We searched among 11 films that contain aluminium for one with a surface energy of 1.445 J/m², within 0.040 J/m², calculating the surface energy of one candidate at a time with EAM in LAMMPS. The table below lists the mean nearest-neighbour distance of each candidate, taken from earlier calculations.

```
candidate      crystal structure    film  mean nearest-neighbour distance (Å)
AlAg(100)                   P2/m   3.7 Å                                2.774
Al2CuAg2(001)               C2/m   9.3 Å                                2.747
TaAl2Ni(100)               I-4m2   3.8 Å                                2.628
Al2CoNi(110)              P4/mmm   6.1 Å                                2.428
TiAl(10-10)                P-3m1  10.2 Å                                2.786
MgAl2(100)                  Cmcm   4.2 Å                                2.874
AlFe2Co3(110)             P4/mmm   8.1 Å                                2.445
Al5Ag(001)                  P2/m   6.9 Å                                2.814
AlNi(110)                  P2_13   9.8 Å                                2.414
Al4Ag(100)                  C2/m  12.3 Å                                2.786
AlFeCo2(110)              P4/mmm   6.1 Å                                2.447
```

The choice was guided by earlier results for films that contain aluminium: among them, a larger mean nearest-neighbour distance mostly came with a lower surface energy. We began with AlAg(100) and obtained 1.225 J/m². Since the value was below the target, the search moved to a smaller mean nearest-neighbour distance with TaAl2Ni(100), at 2.628 Å, which gave 1.284 J/m². The value lay below the target, so the search moved to a smaller mean nearest-neighbour distance. For AlFeCo2(110), with 2.447 Å, the calculation gave 1.679 J/m². After three runs, the search was stopped. The results gathered and the guiding rule placed the mean nearest-neighbour distance of the wanted crystal between 2.447 Å and 2.628 Å, but no remaining candidate had a value there. Of the crystals computed, TaAl2Ni(100) came closest, with 1.284 J/m².